Find the biaxial strain in the (110) plane for which the density of La2Ti3ZnO10 (I-4m2) equals 5.207 g/cm³, within 0.008 g/cm³. The calculations use PBE and run in VASP 6.6.1. Calculations are available only at -0.8, 0, +0.8 and +1.6 %.

First, a run at 0 %. This gives 5.313 g/cm³.

The value so far is too high. We know that stretching a crystal usually lowers its density. So the next setting is +1.6 %, on the side this points to. It gives 5.207 g/cm³. This meets the target of 5.207 g/cm³ within the tolerance. The search took two runs.